Crystals that contain zirconium screened for a given density

A density of 6.48 g/cm³, within 0.20 g/cm³, is looked for among 13 crystals that contain zirconium. Candidates are calculated singly with PBEsol in GPAW 26.7.0. The table below gives the known mean atomic mass of every candidate.

| candidate | structure | mean atomic mass (u) |
|---|---|---|
| ZrNbSiC | R3m | 56.1 |
| ZrHfAu4 | C2/m | 176.3 |
| Zr5Bi4 | P6_3/mcm | 143.6 |
| ZrPt3Si3Ge | Pm | 104.2 |
| ZrHfSe4 | I-4m2 | 97.6 |
| ZrHfAlPt | F-43m | 122.9 |
| Zr2SeC | P6_3/mmc | 68.4 |
| ZrSnPb2O6 | Amm2 | 72.0 |
| Zr3Co3SiGe2 | P-6 | 69.3 |
| ZrHfV2Si4 | Pmmm | 60.5 |
| Zr2CoNiO6 | R3 | 39.6 |
| SrZrO3 | P4mm | 45.4 |
| Y2ZrNb | Pmm2 | 90.5 |

The candidates were chosen with the help of a trend seen in earlier results for crystals that contain zirconium: where the mean atomic mass is higher, the density is mostly higher as well.

The search is started with Zr3Co3SiGe2. Its density is found to be 7.77 g/cm³. Too high a value is found, so the search moves to a lower mean atomic mass. For ZrNbSiC, with 56.1 u, 6.32 g/cm³ is obtained. The target of 6.48 g/cm³ is met within the tolerance, so this crystal is the one that was looked for.